Among 15 crystals of space group Ama2 that contain selenium, I look for one with a formation energy of −0.15 eV/atom, within 0.01 eV/atom, calculating one candidate at a time with r2SCAN in VASP.

The volume per atom of each candidate is known from earlier calculations and appears in the table below.

| candidate | volume per atom (Å³) |
|---|---|
| Ag2GePbSe4 | 25.73 |
| ZnCu2GeSe4 | 21.79 |
| CuAgHgGeSe4 | 25.15 |
| Ga4TeSeS2 | 24.02 |
| CdAg2SnTe2Se2 | 31.25 |
| CdAg2SnSe2S2 | 26.62 |
| BeCu2SnSe4 | 21.72 |
| Ag2HgGeTe3Se | 30.83 |
| CdAg2SnSe4 | 28.32 |
| CuAgHgSnSe4 | 26.48 |
| MgAg2GeSe4 | 26.04 |
| GaCuSiSe4 | 23.38 |
| CdCu2SnTeSe3 | 25.99 |
| CdCu2SnSe4 | 24.70 |
| ZrZnCu2Se4 | 21.38 |

Among crystals of space group Ama2 that contain selenium, a larger volume per atom mostly goes with a higher formation energy, according to earlier results. That guides which candidate I try.

1. My first calculation is for MgAg2GeSe4 and gives −0.43 eV/atom.
2. That is too low, so I take a crystal with a larger volume per atom next: Ag2HgGeTe3Se, whose volume per atom is 30.83 Å³. It gives −0.15 eV/atom.

That is within the tolerance, so this is the crystal the search was for.